At which pressure does the lattice parameter c of ZrSnPb2O6 (P4/mmm) reach 8.079 Å, within 0.010 Å? r2SCAN calculations in VASP 6.6.1 are used to find out. The accessible settings are limited to 0, 4, 8 and 16 GPa.

At 0 GPa, the first calculation yields 8.196 Å.

The value so far is too high. Since pressure usually shortens the lattice parameters, the next run uses 8 GPa, which gives 8.085 Å. That matches the target of 8.079 Å within the tolerance, and the search stops here.